# Search for a target mean nearest-neighbour distance among crystals that contain gold

Which of 11 crystals that contain gold has a mean nearest-neighbour distance of 2.4531 Å, within 0.0200 Å? To answer this, the mean nearest-neighbour distance is computed with SCAN, using VASP 6.6.1, for one candidate at a time. For all candidates, the mean atomic mass is available in advance, as shown below.

```
candidate      structure  mean atomic mass (u)
AuPb2             I4/mcm                 203.8
ScAuTe2             R-3m                 124.3
NiAuPdSn            P3m1                 120.2
ScAu           CsCl type                 121.0
AuPdSn4           P4/mmm                 129.7
InAu4Sb            F-43m                 170.7
LuAuSn      half-Heusler                 163.5
AlAuAsI              R3m                 106.4
MgAuSn      half-Heusler                 113.3
ScAuSe2             R-3m                 100.0
Sc2Au2GeSn         P-4m2                 112.5
```

Among crystals that contain gold, a higher mean atomic mass has mostly gone with a larger mean nearest-neighbour distance in earlier results, and the search makes use of this.

The first candidate is LuAuSn, whose mean nearest-neighbour distance comes out as 2.8321 Å. This is too high, so the next candidate should have a lower mean atomic mass: ScAuSe2, with 100.0 u. It gives 2.4574 Å. Since this result is within the tolerance of the target value, the search among the candidates is complete.